The question here is which of 9 lead-doped crystals that contain germanium reaches a substitution energy of 1.7 eV, within 0.1 eV. Candidates are calculated one after the other with PET-OMat-S, using UPET. For each candidate, the change in volume per atom is already known from previous calculations. These values are listed below.

\begin{tabular}{lrrr}
\hline
candidate & crystal structure & defect & change in volume (\%) \\
\hline
PdPtGe & Amm2 & Pb-doped, cell of 27 atoms & 3.114 \\
LiGeB4 & Pmmm & Pb-doped, cell of 24 atoms & 10.480 \\
MnGaGe & P4/nmm & Pb-doped, cell of 24 atoms & 3.634 \\
NbGeSb & P4/nmm & Pb-doped, cell of 24 atoms & 0.576 \\
Ni2Pt2SiGe3 & Pm & Pb-doped, cell of 32 atoms & 3.739 \\
ThNi2Ge2 & I4/mmm & Pb-doped, +0.75\% biaxial strain in the (001) plane, cell of 25 atoms & 1.770 \\
GeO2 & P4\_2/mnm & Pb-doped, cell of 24 atoms & 6.252 \\
Si3GeSnC3 & P3m1 & Pb-doped, cell of 32 atoms & 1.215 \\
PdIrGe & P4/nmm & Pb-doped, cell of 24 atoms & 2.409 \\
\hline
\end{tabular}

Earlier results for lead-doped crystals that contain germanium show that those with a larger change in volume per atom mostly have a higher substitution energy. This guides the choice of candidates.

1. The search begins with Pb-doped PdPtGe, which gives 1.9 eV.
2. To bring the result down, the search picks a crystal with a smaller change in volume per atom: Pb-doped PdIrGe (2.409 %). It gives 1.6 eV.

This crystal meets the target of 1.7 eV, which ends the search.